# Search for a specified elastic constant C33 in crystals that contain cadmium

This section identifies which of 8 crystals that contain cadmium reaches an elastic constant C33 of 44.09 GPa to within 4.00 GPa. Each candidate is calculated in turn with revPBE in SIESTA 5.4.2. Earlier calculations give the volume per atom for every candidate, as listed in the following table.

| candidate | structure | volume per atom (Å³) |
|---|---|---|
| MgCd3Te4 | P3m1 | 37.53 |
| GaInCdSe4 | I-4 | 29.81 |
| CdAu | WC type | 20.02 |
| CdPbSe2 | R-3m | 27.71 |
| CdPd | WC type | 18.37 |
| CdAg | WC type | 20.12 |
| CdPbTe2 | R-3m | 33.08 |
| MgCd3Se4 | P3m1 | 30.52 |

Earlier results for crystals that contain cadmium show that those with a larger volume per atom mostly have a lower elastic constant C33. This guides the choice of candidates. The first candidate is MgCd3Se4, with a calculated elastic constant C33 of 65.72 GPa. The value is too high. We therefore turn to CdPbTe2, whose volume per atom is larger at 33.08 Å³, and obtain 59.32 GPa. To lower the result, we select MgCd3Te4, with a larger volume per atom of 37.53 Å³. Its value is 48.07 GPa. This crystal meets the target, and no further candidates are examined.